### Search among crystals that contain selenium for a target effective electron mass

The task is to find which of 8 crystals that contain selenium has an effective electron mass of 0.103 mₑ, to within 0.003 mₑ. The effective electron mass is calculated for one candidate at a time with PBEsol+D3 in SIESTA 5.4.2. The crystal structures were relaxed beforehand with r2SCAN.

The minimum direct gap of each candidate is known from earlier calculations and is listed below.

```
candidate,structure,minimum direct gap (eV)
Cd5Te4Se,I-4m2,0.6
Zn3CdHgSe5,Imm2,0.6
AlGaAg2Se4,I-4,0.9
Zn2SeS,R3m,1.6
Zn2SeS,P3m1,1.7
La4SeS3O4,Cm,1.7
Cd6TeSe3S2,Pm,0.4
Zn3Hg2SeS4,R3m,0.4
```

Earlier results for crystals that contain selenium show that those with a larger minimum direct gap mostly have a larger effective electron mass. This guides the choice of candidates. The first candidate is Cd5Te4Se, with an effective electron mass of 0.051 mₑ. The value falls short of the target. We therefore moved to AlGaAg2Se4, whose minimum direct gap is larger at 0.9 eV, and obtained 0.104 mₑ. The target is met by AlGaAg2Se4, at 0.104 mₑ. The search took two runs.